## Search over strain along [1-100] under uniaxial stress for a target uniaxial stress in SiC (R3m)

At which strain along [1-100] under uniaxial stress does the uniaxial stress of SiC (R3m) come to 6.868 GPa, within 0.700 GPa? We answer this with calculations using Tersoff in LAMMPS. Runs are possible only at -1.5, -0.75, +0.75 and +1.5 %, and the search therefore stays within this set.

Starting at −1.5 %, we find −6.814 GPa.

So far the value is too low. We know that more stretching needs more tensile stress. The next run therefore uses +0.75 % and returns 3.356 GPa.

Drawing a straight line through the last two results, we expect the target at about +1.53 %. The run at +1.5 %, the nearest setting, yields 6.662 GPa.

This lies within the tolerance, and the search ends after three runs.